Calculations with rev-vdW-DF2 in VASP are used to find out at which strain along [001] under uniaxial stress the density of ZrPdSe4 (P2/m) equals 6.265 g/cm³, within 0.006 g/cm³. Only the following settings are available for runs: -2.4, -1.2, 0, +1.2 and +2.4 %.

The run at 0 % comes first and gives 6.289 g/cm³.

Because stretching a crystal usually lowers its density, a result that is too high points toward +2.4 %. Running at +2.4 %, we obtain 6.233 g/cm³.

From a straight line through the last two points we estimate +1.0 %. The closest setting available is +1.2 %, giving 6.261 g/cm³.

We have reached the target of 6.265 g/cm³ within the tolerance, which ends the search.